# Progress on finding a wanted minimum direct gap among crystals of space group P3m1

Among 14 crystals of space group P3m1, we look for a minimum direct gap of 1.110 eV within 0.200 eV, running r2SCAN calculations in VASP 6.6.1 for one candidate at a time. All structures have already been relaxed with PBEsol, and we use them as they are. Below, we list the mean atomic mass of each candidate, available before the search.

\begin{tabular}{lr}
\hline
candidate & mean atomic mass (u) \\
\hline
KAgB2H8 & 14.72 \\
Al3Ga2InN6 & 34.94 \\
ZnCdHgSe3 & 102.55 \\
GeSiC2 & 31.18 \\
SiGe2SnO8 & 35.00 \\
Pb2SeS & 131.36 \\
LaScO3 & 46.37 \\
LaScSe3 & 84.16 \\
Ga2In4As5P & 83.69 \\
Zn2Cd4Se3S3 & 76.12 \\
CdPbSe2 & 119.39 \\
Cd6TeSeS4 & 84.11 \\
HfSiGe2O8 & 39.99 \\
MgZnPI & 61.89 \\
\hline
\end{tabular}

The search relies on earlier results for crystals of space group P3m1, in which a higher mean atomic mass mostly comes with a smaller minimum direct gap. We start with Cd6TeSeS4, which gives 0.180 eV. We are below the target and move to a lower mean atomic mass: MgZnPI, at 61.89 u, yields 1.302 eV. This crystal is the one the search looks for, so it ends here.